For Si (Cmcm), the task is to find the biaxial strain in the (001) plane at which the volume per atom equals 21.61 Å³ to within 0.03 Å³. The runs below are PBE calculations done in GPAW. Keep in mind that the settings are fixed in advance. Only -2.25, -1.5, -0.75 and 0 % can be used.

As a starting point, we take -2.25 %. The result is 21.37 Å³. We know that stretching a crystal usually gives it more volume. With the current value too low, this points to -0.75 % as the next setting, which gives 21.84 Å³. If we draw a straight line through the last two results, it meets the target at roughly -1.48 %. We use the closest setting, -1.5 %, and obtain 21.60 Å³. This meets the tolerance, and the search finishes.